## Locating a prescribed bulk modulus within a set of crystals that contain lanthanum

The question is which of 13 crystals that contain lanthanum has a bulk modulus of 90 GPa, to within 4 GPa. Candidates are calculated one after the other with MACE-MPA-0 in MACE. The mean nearest-neighbour distance of every candidate is known from earlier calculations. The following table collects these values.

```
candidate	structure	mean nearest-neighbour distance (Å)
La5Y3H8O8	P-4m2	2.348
La4AlCuO8	C2/m	2.100
La3ScO6	R3	2.243
KLaTa2O6	P4/mmm	2.184
La2SnPbO6	R-3	2.212
La2AlPt4Si2Ge	P4mm	2.660
CaLa2MnO6	R-3	2.062
LaGaGe	P-6m2	2.764
LaCeAu2Bi2Sb2	Pmm2	3.114
LaSeO	Cmce	2.410
RbLaHf2O6	P4/mmm	2.228
La3ScN	Pm-3m	2.796
La2CdSiO6	R-3	1.981
```

In crystals that contain lanthanum, the bulk modulus and the mean nearest-neighbour distance have mostly varied in opposite directions in earlier results. The search relies on this tendency when choosing candidates.

The search starts with La3ScN, which gives 49 GPa. The target lies above this value. The next crystal should have a smaller mean nearest-neighbour distance, and LaSeO, at 2.410 Å, is chosen. Its result is 87 GPa. This crystal meets the target of 90 GPa within the tolerance. Two runs were needed in total.